## Pressure and the entropy at 298 K of Ta (bcc)

The task is to find the pressure that brings the entropy at 298 K of Ta (bcc) to 40.27 J/(K·mol of atoms). A deviation of up to 0.10 J/(K·mol of atoms) is accepted. We use PBEsol in Quantum ESPRESSO. Only the settings 0, 4, 8, 12 and 16 GPa are available for runs.

First, a run at 12 GPa. It gives 38.81 J/(K·mol of atoms). The value is too low. A single run gives no direction, so we try 16 GPa. The result is 38.19 J/(K·mol of atoms). By a linear estimate from the last two runs, the target lies near 2.6 GPa. The closest setting is 4 GPa. Its result is 40.26 J/(K·mol of atoms). This is close enough to the target of 40.27 J/(K·mol of atoms). The search stops here.